Which biaxial strain in the (010) plane gives In7As2P3N2 (Cm) a mean nearest-neighbour distance of 2.379 Å, within 0.001 Å? Runs with PBEsol in VASP settle this. The available settings are -1.5, -1, -0.5 and 0 %. Runs cannot be performed anywhere else.

Starting at -1.5 %, the calculation gives 2.374 Å.
The value so far is too low. Since stretching a crystal usually moves its atoms apart, the next setting to try is -1 %, which gives 2.379 Å.
That lies within the tolerance, and the search is complete after two runs.